Here is how I found the biaxial strain in its plane at which BiSbTe3 (single layer) has a minimum direct gap of 1.115 eV, to within 0.008 eV. All runs were done with PBE+D3(BJ) in VASP. The settings open to us are -3, -1.5, 0, +1.5 and +3 %, and no other values can be run.

The first run, at 0 %, gave 1.047 eV. It was too low, and without a second point I had no idea which way to go, so I ran +1.5 % as well, giving 1.024 eV. Drawing a straight line through the last two results puts the target at roughly -4.4 %. The closest setting I could use was -3 %, and there the result was 1.165 eV. From a linear estimate based on the last two runs, the target should lie near -1.4 %, so I went to the nearest available setting, -1.5 %, and got 1.120 eV. Since this lies within the tolerance, the search was complete after four runs.